In this search, the setting that changes is the thickness of a film with (110) faces, and the goal is a band gap of 4.493 eV for CsCl (CsCl type), within 0.006 eV. All runs use PBEsol in VASP. The calculations can only be carried out at a fixed set of settings, namely 8.6, 11.5, 14.4 and 17.3 Å.

We begin at 8.6 Å, which gives 4.371 eV. The first run already used a setting at one end of the available range, and its result came out too low. That leaves only settings on one side to try, so the next run uses 11.5 Å. It gives 4.475 eV. Still short of the target, we push on to 14.4 Å. The run there yields 4.489 eV. With this, the target of 4.493 eV is met within the tolerance, and no further runs are needed.